The task is to find, among 10 gallium-doped crystals, a crystal whose substitution energy is 2.53 eV to within 0.10 eV. The substitution energy is computed with PBE in VASP, one crystal after another. From earlier calculations we have the following values of change in volume per atom for the candidates.

```
candidate,crystal structure,defect,change in volume (%)
ZnPt6Sn,P4/mmm,"Ga-doped, cell of 32 atoms",0.090
SiC,zinc blende,"Ga-doped, cell of 32 atoms",1.270
ZnAl4Pd,I222,"Ga-doped, −1.2% biaxial strain in the (100) plane, cell of 24 atoms",0.162
TaAlB4,Pmmm,"Ga-doped, cell of 24 atoms",1.610
Li2AlInS4,I-4,"Ga-doped, cell of 32 atoms",-1.634
Ti4Al2CN,P-3m1,"Ga-doped, cell of 32 atoms",-0.140
Ta2Si,I4/mcm,"Ga-doped, cell of 24 atoms",0.633
Si2SnC3,P3m1,"Ga-doped, cell of 24 atoms",-2.724
Cd3Se2S,P-3m1,"Ga-doped, cell of 24 atoms",-1.006
ScNbSi2O8,I-4m2,"Ga-doped, cell of 36 atoms",2.150
```

For gallium-doped crystals, earlier results suggest a simple rule: a larger change in volume per atom usually means a higher substitution energy. We let this rule steer the search.

For Ga-doped ZnPt6Sn, the first crystal we calculate, the substitution energy is −0.43 eV. With the value too low, the next choice is Ga-doped ScNbSi2O8, which has a larger change in volume per atom of 2.150 % and gives 5.36 eV. The linear estimate through the last two points is a change in volume per atom of about 1.143 %. We calculate Ga-doped SiC, whose change in volume per atom of 1.270 % is closest, and get 2.54 eV. The search ends here, since this is the crystal we wanted.